# Screening crystals that contain aluminium for a target formation energy

The search covers 9 crystals that contain aluminium for a formation energy of −0.3714 eV/atom ± 0.0200 eV/atom. Each candidate is calculated separately with PBEsol in VASP. Earlier calculations provide the following volumes per atom for the candidates.

| candidate | structure | volume per atom (Å³) |
|---|---|---|
| Al3Ga3Sb4As2 | Cm | 26.91 |
| V6AlSiC4 | P-6m2 | 10.49 |
| ScAlIn2N4 | I-4m2 | 11.29 |
| Al3Ga3As4P2 | Cm | 21.93 |
| LaAlInN3 | P3m1 | 12.79 |
| La2AlGaO6 | P4/mbm | 11.21 |
| Al4As3P | Pm-3m | 17.58 |
| AlGaAuSb3 | Imm2 | 28.72 |
| Al4SbPN2 | Pmm2 | 16.13 |

In earlier results for crystals that contain aluminium, the volume per atom and the formation energy mostly rise together. A candidate with a larger volume per atom is therefore expected to have a higher formation energy.

First run: LaAlInN3, giving −0.6274 eV/atom.

The value is too low. Al4SbPN2, whose volume per atom is larger at 16.13 Å³, gives −0.5497 eV/atom.

The last two results, joined by a straight line, point to a volume per atom of about 23.79 Å³. Next is Al3Ga3As4P2 (21.93 Å³): −0.4049 eV/atom.

To raise the value, Al3Ga3Sb4As2 (volume per atom 26.91 Å³, so larger) is tried: −0.1613 eV/atom.

The results and the guiding rule place the required volume per atom between 21.93 Å³ and 26.91 Å³, for a target of −0.3714 eV/atom. No remaining candidate has a volume per atom in that range, so the search ends here. The nearest value obtained was −0.4049 eV/atom, for Al3Ga3As4P2.